**Finding the biaxial strain in the (001) plane that gives K3SbS4 (Cmc2_1) a chosen mean nearest-neighbour distance**

The task is to find the biaxial strain in the (001) plane at which the mean nearest-neighbour distance of K3SbS4 (Cmc2_1) reaches 2.7057 Å, within 0.0010 Å. We answer this with MACE-MPA-0 calculations in MACE 0.3.16. Runs are limited to -1, 0, +1 and +2 %, and no other setting can be chosen.

We start at +1 % and obtain 2.6997 Å. So far the result is too low, and stretching a crystal usually moves its atoms apart. The search therefore moves to +2 %, on the side that corrects this, and obtains 2.7062 Å. That is close enough to 2.7057 Å to fall within the tolerance, and the search stops after two runs. Interpolating between the runs, the value would be exactly 2.7057 Å at about +1.92 %.